**Finding one of the crystals of two elements with the wanted band gap**

We have been working through 13 crystals of two elements to find one with a band gap of 7.78 eV, within 0.20 eV, by calculating the band gap of each candidate in turn with G0W0@PBEsol in VASP 6.6.1. The geometries entering these calculations come from an earlier relaxation with PBE+D3(BJ).

The mean atomic mass of every candidate is already known and is listed in the table below.

```
candidate  structure  mean atomic mass (u)
Bi2Se3          R-3m                130.97
SbBr3           C2/m                 90.37
GaS              R3m                 50.89
MgBr2           R-3m                 61.37
Bi2S3           R-3m                102.83
AlCl3           C2/m                 33.33
GaSe           P-6m2                 74.35
ZnSe          P4/nmm                 72.18
InSe            C2/m                 96.90
GeS2        P4_2/nmc                 45.58
SnO2       CdI2 type                 50.24
MgTe       rock salt                 75.95
GaSe             R3m                 74.35
```

Earlier results for crystals of two elements show that those with a higher mean atomic mass mostly have a smaller band gap, and this was used to guide the choice of candidates.

1. A first calculation, for Bi2Se3, yielded a band gap of 0.41 eV.
2. Since the value lay below the target, the next candidate was GeS2, which has a lower mean atomic mass of 45.58 u, and its calculation returned 2.28 eV.
3. The result was too low. We therefore chose a candidate with a lower mean atomic mass, AlCl3 with 33.33 u, and obtained 7.83 eV.

The search therefore stopped with this crystal as the one being looked for.